We look for the biaxial strain in the (0001) plane that gives KNbO3 (R3m) a volume per atom of 13.170 Å³, within 0.030 Å³, using SCAN calculations in VASP 6.6.1. The available runs cover -1, 0, +1 and +2 % and nothing in between.

At 0 %, the first calculation yields 12.961 Å³. So far the result is too low, and stretching a crystal usually gives it more volume. That points the search toward +1 %, where the value becomes 13.154 Å³. With the target reached within the tolerance, no further runs are needed. In total the search took two runs.